Which of the crystals of space group P3 has the formation energy we want?

Among 9 crystals of space group P3, the aim is one with a formation energy of −0.47 eV/atom, give or take 0.02 eV/atom. The formation energy is calculated with PBE+D3(BJ) in VASP 6.6.1 for one candidate after another.

Each candidate comes with a known mean atomic mass, shown in the following table.

```
candidate       mean atomic mass (u)
BiSbI3Cl3                     102.22
Al4Te2SeS                      59.27
GaSbI3Cl3                      84.82
Ga2In2TeSeS2                   79.97
InSbI3Cl3                      90.45
TiPbI3Cl3                      92.76
SbAsI3Cl3                      85.47
Hf3Sn3Te4Se2S6                 97.35
Al4TeSe2S                      53.19
```

Previous results offer a hint for crystals of space group P3: where the mean atomic mass is higher, the formation energy is mostly lower.

A calculation for GaSbI3Cl3 opens the search and yields −0.86 eV/atom. Since the value is below the target, Al4Te2SeS follows, its mean atomic mass of 59.27 u being lower. It returns −0.48 eV/atom. That matches the target of −0.47 eV/atom, so this crystal is the one sought.